The target is a volume per atom of 15.70 Å³ for WMo3 (P4/mmm), within 0.02 Å³. We calculate with PBEsol in GPAW to locate the biaxial strain in the (001) plane that gives it. Runs are available at -0.75, 0, +0.75 and +1.5 % and at no other setting.

A first calculation at 0 % gives 15.41 Å³.

The value so far is too low. Since stretching a crystal usually gives it more volume, the search moves to +1.5 %, which gives 15.70 Å³.

The value is close enough to the target, so the search concludes after two runs.